For Ti3Ir2W3 (Pmm2), the biaxial strain in the (001) plane that gives a mean nearest-neighbour distance of 2.564 Å, within 0.002 Å, is sought here with r2SCAN in VASP 6.6.1. The accessible settings are limited to -2.4, -1.2, 0, +1.2 and +2.4 %, and no intermediate values can be run.

The search starts at +1.2 %, which gives 2.558 Å.

It is known that stretching a crystal usually moves its atoms apart. With the current value too low, the search moves to +2.4 %, and the run returns 2.565 Å.

Here the result falls within the tolerance, which concludes the search.

For exactly 2.564 Å, interpolation between runs gives about +2.23 %.